This search varies the pressure for Mg4ZnSnO6 (P2/m) until its minimum direct gap comes within 0.01 eV of 1.53 eV. Each run uses mBJ in VASP. The geometries are those relaxed beforehand with PBEsol. Runs are possible only at 0, 2, 4 and 6 GPa.

A run at 0 GPa opens the search with 1.61 eV. The first run uses the setting at one end of the range and gives a value that is too high. Only settings on one side remain, so 2 GPa comes next. It gives 1.53 eV. With this result inside the tolerance, the search ends. It takes two runs in all.